This search looked among 11 crystals that contain carbon for one with a density of states near the Fermi level of 0.28 states/eV per atom, within 0.01 states/eV per atom. Candidates were calculated one after another using r2SCAN+rVV10 in VASP. All crystal structures came from an earlier relaxation with rev-vdW-DF2.

The following table lists the mean atomic mass of each candidate, which was known before any calculation.

| candidate | structure | mean atomic mass (u) |
|---|---|---|
| InAuB2C2 | P-3m1 | 59.57 |
| LiAuB2C2 | P-3m1 | 41.59 |
| Ge2PbC3 | P3m1 | 64.75 |
| Ti2Te2C | I4/mmm | 72.59 |
| SnC | P3m1 | 65.36 |
| HfSi4Ge2C3 | R3m | 47.21 |
| Si2GeC2 | Imm2 | 30.56 |
| GePbCS | P3m1 | 80.98 |
| TaSi3Ge2C2 | P3m1 | 54.31 |
| GePbSeC | P3m1 | 92.70 |
| NbSi3Ge2C2 | P3m1 | 43.31 |

Among crystals that contain carbon, a higher mean atomic mass mostly went with a higher density of states near the Fermi level in earlier results, and the search made use of this.

Si2GeC2 was taken as the first candidate. Its density of states near the Fermi level was 0.16 states/eV per atom. The value fell short of the target, so the search moved to a higher mean atomic mass, taking HfSi4Ge2C3 (47.21 u). It gave 0.28 states/eV per atom. This crystal met the target of 0.28 states/eV per atom and was therefore the one sought.